The target is a mean nearest-neighbour distance of 2.190 Å for ZrHf3Ti2N6 (C2/m), with a tolerance of 0.001 Å. The setting varied is the biaxial strain in the (001) plane. Each run uses r2SCAN in the unnamed plane-wave code. The set of possible settings was limited to -1.6, -0.8, 0, +0.8 and +1.6 %.

At +1.6 %, the calculation yields 2.212 Å. The result so far is too high. It is known that stretching a crystal usually moves its atoms apart. The next run therefore uses +0.8 %. It gives 2.207 Å. A straight line through the last two runs reaches the target at about -1.92 %. The nearest available setting is -1.6 %. It gives 2.189 Å. The result falls within the tolerance. In total, the search took three runs.

For reference, every run from this screening is given below. The rows follow the order of execution.

| strain (%) | mean nearest-neighbour distance (Å) |
|---|---|
| 1.6 | 2.212 |
| 0.8 | 2.207 |
| -1.6 | 2.189 |